**The lattice parameter c of Zr3HfS8 (C222) as a function of share of S replaced by Se, with a search for a target value**

Using GFN1-xTB in tblite 0.8.0, I searched for the share of S replaced by Se that gives Zr3HfS8 (C222) a lattice parameter c of 7.41 Å, within 0.02 Å. Runs were possible only at 0, 25, 50, 87.5 and 100 %, so the answer is limited to these settings.

At 0 %, the first result is 7.02 Å. The first run uses the setting at one end of the range and gives a value that is too low. Only settings on one side remain, so 50 % comes next. It gives 7.24 Å. From a straight line through the last two points, the target should lie at about 89 %. The closest setting I can use is 87.5 %, and it gives 7.32 Å. That moved in the right direction but fell short, so the next run is at 100 %, further on, with 7.40 Å. It meets the target of 7.41 Å within the tolerance, so I made no further runs.